### Ti3SiO8 (C2/m): band gap against biaxial strain in the (001) plane

The biaxial strain in the (001) plane is sought at which Ti3SiO8 (C2/m) has a band gap of 1.464 eV, with a tolerance of 0.010 eV. Calculations with PBE in GPAW decide the question. Structures: relaxed with PBEsol prior to these calculations. Only the settings -2, -1, 0, +1 and +2 % can be computed.

Starting at 0 %, the result is 1.528 eV. The value exceeds the target, and the direction of the dependence is not yet known. A second run at -1 % gives 1.550 eV.

A straight line through the two most recent runs puts the target at roughly +2.9 %. The next run uses +2 %, the closest possible setting, and yields 1.414 eV. A straight line through the last two runs reaches the target at about +0.9 %. The nearest available setting is +1 %, which gives 1.463 eV. The tolerance is met, and no further runs are needed. The search took four runs.